### Si2GeSn (R3m): determination of the thickness of a hydrogen-capped film with (11-20) faces required for a specified minimum direct gap

This memo sets out a search for the thickness of a hydrogen-capped film with (11-20) faces giving Si2GeSn (R3m) a minimum direct gap of 1.30 eV within 0.05 eV, using r2SCAN calculations in the unnamed plane-wave code. For this study, calculations are possible at 4.1, 6.1, 8.1 and 10.2 Å and at no other setting.

The first run, at 6.1 Å, gives 1.64 eV. Too high, and the direction is not yet known, so a second point was taken at 10.2 Å, giving 1.15 eV. The target lies between the results at 6.1 Å and 10.2 Å, so the next run was at 8.1 Å, between them. It gives 1.33 eV. This meets the target of 1.30 eV within tolerance. The search is complete after three runs.